Search over biaxial strain in the (010) plane for a chosen volume per atom of TiVN2 (Pmm2)

Question: at which biaxial strain in the (010) plane does the volume per atom of TiVN2 (Pmm2) reach 8.965 Å³, within 0.020 Å³? Answered with PET-MAD-S 1.6 calculations in UPET. Only the settings -1, 0, +1 and +2 % are open for runs.

Starting at 0 %, the result is 9.104 Å³. The value so far is too high. Since stretching a crystal usually gives it more volume, the next setting is -1 %, which gives 8.952 Å³. This meets the target within the tolerance, and no further runs are needed. Exactly 8.965 Å³ corresponds to about -0.91 %, by interpolation.